**A target maximum atomic spin moment among crystals of space group P4/nmm**

Which of 11 crystals of space group P4/nmm has a maximum atomic spin moment of 3.0 μB, within 0.2 μB? The maximum atomic spin moment is calculated for one candidate at a time with PBE+U in VASP. Previous calculations supply the volume per atom for all candidates. They are listed below.

| candidate | volume per atom (Å³) |
|---|---|
| Ni3GeO5 | 11.19 |
| Ba2MnO3F | 16.22 |
| CsRbNi2F8 | 15.72 |
| EuCdAu2Ge | 23.58 |
| Na2MnGeO5 | 12.81 |
| Sr2MnO3F | 14.40 |
| Ca2MnO3F | 12.97 |
| GdPt2Sn2 | 22.50 |
| Ca2NiO3F | 12.37 |
| CrCu2GeO5 | 11.35 |
| EuPd2Bi2 | 26.02 |

In earlier results for crystals of space group P4/nmm, the volume per atom and the maximum atomic spin moment mostly rise together, so a larger volume per atom points to a larger maximum atomic spin moment. This rule informs the choice.

The search starts with Ni3GeO5. The result is 1.8 μB. The value lies below the target. A larger volume per atom is called for, and Sr2MnO3F, at 14.40 Å³, gives 3.8 μB. The last two results define a straight line. It reaches the target at a volume per atom of roughly 13.12 Å³, so Ca2MnO3F, at 12.97 Å³, is next. Its value is 3.8 μB. The value lies above the target. A smaller volume per atom is called for, and CrCu2GeO5, at 11.35 Å³, gives 2.9 μB. The result falls within the tolerance around the target. This crystal is therefore the one looked for, found after four runs.